Which biaxial strain in the (111) plane brings the electronic permittivity of CuBC4N4 (P-43m) to 2.991, within 0.004? N12 calculations in VASP 6.6.1 are made at several settings to find out. Runs are available only at -2.4, -1.2, 0, +1.2 and +2.4 %.

The search starts at 0 %, which gives 2.947. With the result too low and only one run so far, a second is made at -1.2 %: 2.967. A linear estimate points to roughly -2.6 %, so the next run is at the nearest setting, -2.4 %. It gives 2.993. This is within the tolerance. The search ends after three runs.